The question addressed is at which share of Ga replaced by Al the band gap of Ga2O3 (R-3c) comes to 2.8 eV, within 0.2 eV. It is answered with PBEsol+D3(BJ) calculations in SIESTA. The calculations were performed on structures relaxed in advance with PBE. The available settings are limited to 0, 25, 50, 75 and 100 %.

A first run is made at 100 % and gives 5.8 eV. 50 % was chosen next and gave 3.5 eV. It was selected because the first run, made at an extreme setting, gave a value that was too high, which leaves only the settings on one side.

A linear estimate from the last two runs places the target at about 35 %. The run is made at 25 %, the nearest available setting, and gives 2.9 eV. The target of 2.8 eV is thereby met within the tolerance. No further runs are needed.